# Finding the strain along [11-20] under uniaxial stress that gives ZnS (P6_3mc) a target volume per atom

We want to find the strain along [11-20] under uniaxial stress at which ZnS (P6_3mc) has a volume per atom of 19.796 Å³, give or take 0.020 Å³. The runs use Stillinger-Weber in LAMMPS. Calculations are possible at -3, -1.5, 0, +1.5 and +3 %, and at no other settings.

We start at −3 % and get 19.638 Å³. The result so far is too low. Since stretching a crystal usually gives it more volume, the next run moves to 0 %, which gives 19.749 Å³. A straight line through the last two runs reaches the target at about +1.3 %. The nearest available setting is +1.5 %, which gives 19.832 Å³. The closest result is 19.832 Å³, from +1.5 %, but it is still outside the tolerance. The target 19.796 Å³ lies between the results for the neighbouring settings 0 % and +1.5 %, and a linear estimate places it at about +0.8 %.